This section searches 13 crystals that contain lead for one with a transverse speed of sound of 2.59 km/s within 0.07 km/s. Each candidate's transverse speed of sound is calculated in turn with MACE-MPA-0, using MACE 0.3.16. The volume per atom of each candidate is known from earlier calculations and is listed below.

```
candidate            volume per atom (Å³)
SrGe2PbO6 (R-3m)                   11.742
BaSrPb2O6 (P4/mmm)                 16.103
MgSnPbS3 (P3m1)                    23.371
SrNb2PbO6 (Fm-3m)                  13.817
Hf6GaPb (Pm-3)                     21.325
PbSbPO6 (P312)                     13.374
NbAlPb2O6 (P4/mmm)                 12.806
V4Ni4Si3Pb (P-43m)                 14.776
La2MgPb (P6_3/mmc)                 31.752
SrZr2PbO6 (Pmm2)                   15.062
Zr3Hf2Pb5O15 (R3m)                 15.064
Mg4PbBi2P2 (P4/mmm)                28.674
Sn4PbSe5 (I4/mmm)                  28.174
```

The choice is guided by earlier results for crystals that contain lead, in which a larger volume per atom usually accompanies a lower transverse speed of sound.

V4Ni4Si3Pb is taken first, and its transverse speed of sound is 2.82 km/s. This is too high, so a crystal with a larger volume per atom comes next: Zr3Hf2Pb5O15, whose volume per atom is 15.064 Å³. It gives 2.55 km/s. With this the search is complete after two runs: this is the crystal required.